Here the strain along [11-20] under uniaxial stress serves as the setting to be tuned. The goal is a transverse strain of -0.34 % for CdPbSeS (P3m1), within 0.03 %, as calculated with PET-MAD-S 1.6 in UPET. The search is restricted to -1, -0.5, +0.5 and +1 %, since runs are possible at these settings alone.

The first run, at -1 %, gives 0.34 %. The last result was too high. The correction follows from the fact that a crystal that is stretched in one direction usually shrinks across it. The next run was made at +0.5 %. This gave -0.16 %. A linear estimate from the last two results points to about +1.04 %. The run at +1 %, the closest available setting, gives -0.32 %. The target was -0.34 %, and this result lies within the tolerance. The search therefore ends.